Searching among crystals that contain oxygen for a chosen Debye temperature

We go through 11 crystals that contain oxygen one at a time, computing the Debye temperature with rigid-ion Morse in LAMMPS 22 Jul 2025, until one lands within 10.0 K of 729.7 K. Earlier calculations supply the volume per atom of the candidates. They appear in the following table.

\begin{tabular}{lrr}
\hline
candidate & structure & volume per atom (Å³) \\
\hline
Sr2CaTi2O7 & I4mm & 12.74 \\
Mn3Co2O5 & R-3m & 10.37 \\
Mg4ZnO5 & I4/m & 9.43 \\
ZrGe2SnO8 & P-1 & 10.07 \\
Mg2SiSnO6 & Cc & 11.01 \\
Zn5CoO6 & P3m1 & 11.68 \\
Zr2TiSnO8 & C222 & 13.33 \\
Al2O3 & R3m & 8.79 \\
BaSr2Zr2SnO9 & Cmmm & 14.24 \\
MnZnSn2O6 & R3 & 11.67 \\
MgTiGeO5 & Amm2 & 11.19 \\
\hline
\end{tabular}

The choice follows a trend from earlier results: in crystals that contain oxygen, the volume per atom and Debye temperature mostly move in opposite directions, so a larger volume per atom points to a lower Debye temperature.

We begin the search at Zn5CoO6, which yields 381.4 K.

Too low. We pick Al2O3 with a smaller volume per atom of 8.79 Å³ and obtain 800.5 K.

A straight line through the last two results puts the target at a volume per atom of about 9.28 Å³. Of the candidates left, Mg4ZnO5 comes nearest (9.43 Å³) and gives 769.0 K.

The linear estimate from the last two results points to a volume per atom near 10.23 Å³. The closest remaining candidate is Mn3Co2O5, at 10.37 Å³. Result: 567.7 K.

Linear estimate: a volume per atom of about 9.61 Å³. Nearest remaining candidate: ZrGe2SnO8 (10.07 Å³). Result: 683.5 K.

The search stops here after five runs. The results so far and the search rule put the wanted volume per atom between 9.43 Å³ and 10.07 Å³, but none of the untried candidates falls in that range. The closest result is 769.0 K for Mg4ZnO5.